Searching crystals that contain selenium for a target maximum zone-centre phonon frequency without LO shift

The aim is to find, among 11 crystals that contain selenium, one with a maximum zone-centre phonon frequency without LO shift of 285 cm⁻¹ to within 5 cm⁻¹. Each candidate was calculated in turn with PBEsol in the unnamed plane-wave code.

Earlier calculations give the volume per atom of each candidate:

```
candidate	volume per atom (Å³)
HfSnSe4 (Imma)	25.733
Li2ZnGeTe2Se2 (P1)	25.891
Zn2Hg2SeS3 (P3m1)	22.979
Ti3SeS2 (Cm)	15.038
Ca3SiSe (Imma)	29.891
NaLiAl2Se4 (C222_1)	25.144
MgBe4Se4S (Imm2)	17.906
Sc2SeS (R-3m)	18.346
MgAlGaSe4 (I-4)	25.012
Ca2MgSe3 (Cc)	31.369
Ba2CdSe2F2 (P-4m2)	24.214
```

The choice is guided by earlier results for crystals that contain selenium: in these, a larger volume per atom usually comes with a lower maximum zone-centre phonon frequency without LO shift. The search starts with Zn2Hg2SeS3, giving 320 cm⁻¹. Above the target, hence a larger volume per atom: MgAlGaSe4, with 25.012 Å³, gives 363 cm⁻¹. For MgAlGaSe4 the value went the wrong way despite the rule of thumb, which shows that the volume per atom does not decide everything. We carried on. Since the result is too high, the next candidate has a larger volume per atom. This is Ca3SiSe, at 29.891 Å³, and it gives 286 cm⁻¹. This meets the target of 285 cm⁻¹, so it is the crystal in question.